### Which of the crystals that contain lithium has the wanted band gap

This entry searches 10 crystals that contain lithium for one whose band gap is 4.247 eV to within 0.200 eV. Candidates are calculated one after another with PBE+D3(BJ), using CP2K. The candidates are listed below together with their known mean atomic mass.

| candidate | structure | mean atomic mass (u) |
|---|---|---|
| LiInSe2 | I-42d | 69.9 |
| Li2InSb | P4/mmm | 62.6 |
| LiHO | P4/nmm | 8.0 |
| Li2HIO | Pnma | 31.6 |
| LiMgN | Pnma | 15.1 |
| LiBiO3 | R-3c | 52.8 |
| LiInBi8Te14 | P2/m | 149.2 |
| Li2Al3Ga | Pmmm | 27.4 |
| LiBTe2 | P3m1 | 68.2 |
| Li2In3Ag3 | Cm | 85.2 |

Within crystals that contain lithium, previous results suggest that a higher mean atomic mass usually comes with a smaller band gap, so the mean atomic mass serves as a guide. First to be calculated is Li2Al3Ga, which comes out at 0.000 eV. To bring the result up, a crystal with a lower mean atomic mass is needed, and LiHO, with a mean atomic mass of 8.0 u, gives 4.349 eV. With this the result falls inside the tolerance, which identifies the crystal that was looked for.